## Searching among crystals of space group R-3m for a target elastic constant C44

For a set of 8 crystals of space group R-3m, the task is to find one with an elastic constant C44 of 55 GPa, within 1 GPa. Candidates are calculated one by one with PET-OMat-S in UPET 0.3.1. The table below lists the volume per atom of every candidate, taken from earlier calculations.

```json
[
  {"candidate": "Zr2FeAu3", "volume per atom (Å³)": 18.1},
  {"candidate": "NaAsSe2", "volume per atom (Å³)": 23.7},
  {"candidate": "Ta2Nb3N5", "volume per atom (Å³)": 11.0},
  {"candidate": "Hf5GeN8", "volume per atom (Å³)": 12.9},
  {"candidate": "In2Ni3Cu3", "volume per atom (Å³)": 13.6},
  {"candidate": "NiCu4", "volume per atom (Å³)": 11.5},
  {"candidate": "MgSnTe2", "volume per atom (Å³)": 29.9},
  {"candidate": "PrY", "volume per atom (Å³)": 34.1}
]
```

Among crystals of space group R-3m, a larger volume per atom has mostly come with a lower elastic constant C44 in earlier results. The search used this to decide which candidate to try.

PrY is calculated first, with a result of 18 GPa. The result is below the target, so we choose a crystal with a smaller volume per atom, namely NaAsSe2 (23.7 Å³). It gives 21 GPa. Because this is too low, we move to a smaller volume per atom and calculate Zr2FeAu3, whose volume per atom is 18.1 Å³. This gives 55 GPa. The result matches the target of 55 GPa within the tolerance, so this crystal is the one sought.